**Finding the biaxial strain in the (001) plane at which Na2GeO3 (Cmc2_1) reaches a given minimum direct gap**

At what biaxial strain in the (001) plane does the minimum direct gap of Na2GeO3 (Cmc2_1) reach 3.03 eV, to within 0.01 eV? We answer this with calculations using PBE in VASP. In this exercise the calculations can be carried out only at the settings 0, +0.75, +1.5 and +2.25 %, so the answer must be chosen from among these values.

Our first run is made at +1.5 %, and it gives 3.06 eV. The value is above the target. Since one run alone does not show the direction, we try +0.75 % next and obtain 3.08 eV. A linear estimate from the last two points puts the target at roughly +2.63 %, so the next run is at +2.25 %, the nearest setting we can use. It yields 3.03 eV. Since this is close enough to the target of 3.03 eV, no further runs are needed.

The table below lists all the runs described above, in the order in which they were made.

| strain (%) | minimum direct gap (eV) |
|---|---|
| 1.5 | 3.06 |
| 0.75 | 3.08 |
| 2.25 | 3.03 |